**Adjusting the biaxial strain in the (010) plane to give OsAs2 (Pnnm) a chosen band gap**

For OsAs2 (Pnnm), the task is to find the biaxial strain in the (010) plane at which the band gap comes to 0.524 eV, give or take 0.006 eV. The runs were done with LDA in SIESTA. Since the calculations can only be done at 0, +0.5, +1 and +1.5 %, the question really comes down to which of these settings gets closest.

Starting at 0 %, the value is 0.577 eV. Starting at an extreme setting has a useful consequence here: the value was too high, so every remaining candidate lies on the same side. The next run used +0.5 % and returned 0.527 eV. That is within the tolerance, so the search stops here.